Here we search for the biaxial strain in the (0001) plane that gives LaPt5 (P6/mmm) a strain normal to the plane of -1.614 %, within 0.200 %, using PBEsol in VASP. Keep in mind that runs can be done at -3, -1.5, +1.5 and +3 % and nowhere in between.

Start with +3 %: the result is -2.062 %. So far the result is too low. We know that a crystal that is stretched in a plane usually gets thinner across it, so we move to -1.5 % and get 1.044 %.

Now the target is enclosed by the runs at -1.5 % and +3 %. Between them we pick +1.5 %, which gives -0.999 %. The target of -1.614 % lies between the results for +1.5 % and +3 %, yet both miss the tolerance. We therefore report +3 %, the closer one, with -2.062 %. Drawing a line between the two results, we would reach the target near +2.4 %.